The aim is to identify the biaxial strain in the (110) plane for which the band gap of Si (diamond) equals 1.085 eV to within 0.030 eV. This is addressed by calculations with DFTB+ at the SCC-DFTB level. Runs are possible at -1.6, -0.8, 0, +0.8 and +1.6 % only, and no other settings were considered.

Starting at 0 %, the calculation yields 1.267 eV.

This value is too high. Since a single run does not show in which direction the setting must be changed, a second calculation is performed at -1.6 %, which gives 1.402 eV.

A straight line through the last two results reaches the target at about +2.16 %. The nearest available setting, +1.6 %, gives 0.886 eV.

The target is bracketed by the runs at 0 % and +1.6 %. A calculation at +0.8 %, between the two, gives 1.082 eV.

Since the deviation from 1.085 eV is within the tolerance, this setting was accepted and the search was terminated after four runs.